# Search among crystals of space group P6_3/mmc for a target band gap

The aim is to find, among 13 crystals of space group P6_3/mmc, one with a band gap of 2.75 eV, within 0.20 eV. Candidates are calculated one at a time with HSE06 in VASP. Structures used here come from an earlier relaxation with r2SCAN.

The mean atomic mass of each candidate is already known and is listed below.

```
candidate  mean atomic mass (u)
CaCN2                     20.03
KTaO2                     63.01
SrO                       51.81
Hf2InC                   120.95
Ba3LiN                    86.59
AlAgSe2                   73.20
Al11InO17                 23.57
BaAgAs                   106.71
LiTaO2                    54.97
BaMg2                     61.98
ScTlS2                    78.36
GaMo2C                    68.41
KSnP                      62.93
```

The choice is guided by earlier results for crystals of space group P6_3/mmc: those with a higher mean atomic mass mostly have a smaller band gap.

1. First, AlAgSe2 is calculated, giving 1.79 eV.
2. LiTaO2 follows, as its mean atomic mass of 54.97 u is lower and the last result was too low. The result is 2.70 eV.

That value lies within the tolerance, and the search among crystals ends here after two runs.